Finding the right biaxial strain in the (001) plane for the density of states near the Fermi level of BaFe2As2 (I4/mmm)

We looked for the biaxial strain in the (001) plane that brings the density of states near the Fermi level of BaFe2As2 (I4/mmm) to 0.573 states/eV per atom, with a tolerance of 0.006 states/eV per atom, using PBEsol in VASP 6.6.1. The calculations could be done at 0, +1, +2 and +3 % only.

We started at +3 % and got 0.506 states/eV per atom. The value from the first run, at the extreme setting, was too low. With only one direction left to go, we moved on to +2 %. This run gave 0.533 states/eV per atom. Since the last step helped but did not reach the target, we continued to +1 %, which gives 0.572 states/eV per atom. This meets the target of 0.573 states/eV per atom within the tolerance, which ends the search.